# Finding the strain along [1-100] under uniaxial stress at which NaAlO2 (R-3m) reaches a target band gap

Calculations with revPBE in FLEUR MaX-R8.1 were used to determine the strain along [1-100] under uniaxial stress at which NaAlO2 (R-3m) attains a band gap of 4.808 eV, within 0.006 eV. For the geometries, we relied on an earlier relaxation with PBE. Within this study, runs can be made at -1, -0.5, 0, +0.5 and +1 % and at no other setting.

At 0 %, the initial calculation yields 4.886 eV. Being too high, the result alone does not indicate the way to go, so we tried -0.5 % next and obtained 4.919 eV. Linear estimation from the last two results places the target near +1.18 %, so we ran +1 %, which yields 4.807 eV. The result agrees with the target of 4.808 eV within the tolerance, so the search stopped here.